This search covers 9 crystals of space group Pmm2. The goal is a density of 6.468 g/cm³ within 0.200 g/cm³, and candidates are calculated one after another using PBEsol in the unnamed code. The candidates and their known mean atomic mass are listed below.

```
candidate     mean atomic mass (u)
Ti2NbWSi4                    60.60
CaZrTiPbO6                   48.24
La2Al3Sn                     79.58
Al2In2P3N                    48.82
HfTiPb2O6                    73.68
In2Co3Pd3Sb2                 96.92
AgAu3                       174.69
ZnCdTeSe                     96.09
Al3InAsP3                    45.45
```

In earlier results for crystals of space group Pmm2, candidates with a higher mean atomic mass mostly showed a higher density. That trend guides the selection here.

First up is Al2In2P3N, with a calculated density of 4.100 g/cm³. Too low. We move to a crystal with a higher mean atomic mass, namely HfTiPb2O6 (73.68 u), which gives 9.126 g/cm³. The last two results, joined by a straight line, indicate a mean atomic mass of about 60.53 u. The next candidate is therefore Ti2NbWSi4, whose mean atomic mass of 60.60 u is closest, and the calculation gives 6.766 g/cm³. Where this leaves us: the wanted crystal should have a mean atomic mass no lower than 48.82 u and no higher than 60.60 u. No candidate left untried meets that condition, so the search is closed after three runs. The best result was 6.766 g/cm³, obtained for Ti2NbWSi4.